**Searching crystals that contain hafnium for a target density**

The question is which of 13 crystals that contain hafnium has a density of 8.1 g/cm³, within 0.2 g/cm³. The density is calculated with SevenNet-0 in SevenNet 0.13.0, one candidate at a time. The mean atomic mass is already known for each candidate. It is listed below.

| candidate | structure | mean atomic mass (u) |
|---|---|---|
| Zr3HfO8 | Pmmm | 48.3 |
| Hf2GeN4 | P-3m1 | 69.4 |
| HfPbSO2 | P4/mmm | 89.9 |
| ZrHfO4 | Pban | 55.6 |
| Hf2CN | P-3m1 | 95.7 |
| HfSnO4 | R-3m | 60.2 |
| HfCu2P2 | P-3m1 | 73.5 |
| HfWN2 | P4/mmm | 97.6 |
| HfTaNbVC4 | R3m | 68.9 |
| MgHf2ZnO6 | R3 | 54.3 |
| Hf2MoN3 | P-3m1 | 82.5 |
| Sr3HfSn2O9 | Cmmm | 54.9 |
| Hf6TaNbC8 | C2/m | 90.1 |

Among crystals that contain hafnium, a higher mean atomic mass usually goes with a higher density. The search uses this to pick the next candidate. First, Hf6TaNbC8 is calculated. It gives 12.2 g/cm³. This is too high. So a crystal with a lower mean atomic mass is next: HfTaNbVC4, with 68.9 u. It gives 10.4 g/cm³. This lies above the target. Next is MgHf2ZnO6, whose mean atomic mass is lower, at 54.3 u. Its result is 7.6 g/cm³. The last two results, joined by a straight line, suggest a mean atomic mass of about 56.9 u. ZrHfO4 is nearest among those left, at 55.6 u. It gives 8.0 g/cm³. The search is complete after four runs. This crystal meets the target.